### Finding the thickness of a film with (110) faces at which CdO (zinc blende) reaches a target electron affinity

Using VASP 6.6.1 at the r2SCAN level, I search for the thickness of a film with (110) faces that brings the electron affinity of CdO (zinc blende) to 4.64 eV, with a tolerance of 0.03 eV. Calculations were feasible at 5.4, 7.2, 9 and 10.8 Å and at no other setting.

I start at 7.2 Å and obtain 4.97 eV.

This is too high, and a single run does not show which direction to take, so I run a second calculation at 10.8 Å. It gives 5.18 eV.

As the last step moved away from the target, the next run is at 5.4 Å, on the other side. The result is 4.63 eV.

This matches the target of 4.64 eV within the tolerance, so I stopped the search after three runs.